### Determination of the biaxial strain in the (001) plane at which BaYSe2F (P4/mmm) attains a prescribed band gap

At which biaxial strain in the (001) plane does the band gap of BaYSe2F (P4/mmm) come to 1.70 eV, within 0.01 eV? Calculations with BEEF-vdW, carried out in VASP, are used to answer this. Only the settings -3, -2, -1 and 0 % are available for the runs.

A first run is made at 0 %. It gives 1.73 eV. The first run, at the extreme setting, gave a value that was too high, which leaves only one direction open. The run at −2 % comes next and yields 1.67 eV.

A linear estimate from the last two results places the target at about −1.0 %. The closest setting available, −1 %, gives 1.70 eV. This is within the tolerance, and the search ends here.

The table below summarises every run described so far, arranged in the order of execution.

| strain (%) | band gap (eV) |
|---|---|
| 0 | 1.73 |
| −2 | 1.67 |
| −1 | 1.70 |